**Fermi velocity of CoNiCu2 (P4mm) as a function of biaxial strain in the (001) plane**

Which biaxial strain in the (001) plane gives CoNiCu2 (P4mm) a Fermi velocity of 3.362 ×10⁵ m/s within 0.005 ×10⁵ m/s? Calculations with LDA in VASP answer this. Only -3.6, -2.4, -1.2 and 0 % can be used as settings for the runs.

At 0 %, the first calculation yields 3.321 ×10⁵ m/s. At the end of the range, the first run fell short of the target. That leaves the settings on one side only. With -1.2 %, the result is 3.360 ×10⁵ m/s. This meets the target within the tolerance, which ends the search.